# The Debye temperature of crystals of space group I-4m2 and a search for a chosen value

This search asks which of 11 crystals of space group I-4m2 reaches a Debye temperature of 310.76 K, within 10.00 K. We use LDA in GPAW and calculate one candidate at a time.

The table below lists the mean nearest-neighbour distance for each candidate, taken from earlier calculations.

| candidate | mean nearest-neighbour distance (Å) |
|---|---|
| Be2CdS3 | 2.1638 |
| ZnHg2Te3 | 2.6942 |
| In2BAsP2 | 2.3105 |
| AlGa2SbP2 | 2.4130 |
| Al2InAs2P | 2.4368 |
| CdHg2S3 | 2.5061 |
| MgZn2Se3 | 2.4350 |
| Si2Ge3Sn | 2.4356 |
| Al2BAs2P | 2.2409 |
| Al3Sb2As | 2.5547 |
| LaLuV2O8 | 1.7947 |

For crystals of space group I-4m2, earlier results show that the mean nearest-neighbour distance and the Debye temperature mostly move in opposite directions, so that a larger mean nearest-neighbour distance goes with a lower Debye temperature. We used this trend to pick the next candidate.

1. Our first choice is ZnHg2Te3, with a calculated Debye temperature of 162.61 K.
2. The result is below the target. Following the rule of thumb, we turn to a smaller mean nearest-neighbour distance and try In2BAsP2 (2.3105 Å), which gives 317.33 K.

That matches the target of 310.76 K, and so this crystal is the one sought. The search took two runs in total.